Finding the share of Zn replaced by Cu that gives Zn4SiSn3P8 (C2) a target formation energy

We looked for the share of Zn replaced by Cu that brings the formation energy of Zn4SiSn3P8 (C2) to -0.123 eV/atom (tolerance 0.010 eV/atom), calculating with r2SCAN in GPAW 26.7.0. Calculations can only be run at the following settings: 0, 25, 50, 75 and 100 %.

A first calculation at 0 % yields -0.303 eV/atom. Starting from an extreme setting gave a value below the target. That leaves only the settings on one side, and 50 % comes next, at -0.174 eV/atom. From the last two runs, a linear estimate gives roughly 70 %. The run at 75 %, the closest available, yields -0.120 eV/atom. That meets the tolerance, and the search finishes after three runs.